Using PBE+D3(BJ) in Quantum ESPRESSO 7.5, we search for the pressure at which the lattice parameter c of Bi2Sb2Te3Se3 (Cm) equals 7.22 Å to within 0.01 Å. The only settings at which we can run the calculation are 0, 1.5, 3 and 4.5 GPa.

At 0 GPa, the first calculation gives a value of 7.28 Å. We know that pressure usually shortens the lattice parameters. With the current value too high, this points us toward 3 GPa, and the run there gives 7.16 Å. By a linear estimate from the last two runs, the target should lie at about 1.5 GPa. The run at 1.5 GPa, the nearest setting available, gives 7.22 Å. This meets the target of 7.22 Å within the tolerance, which brings the search to an end.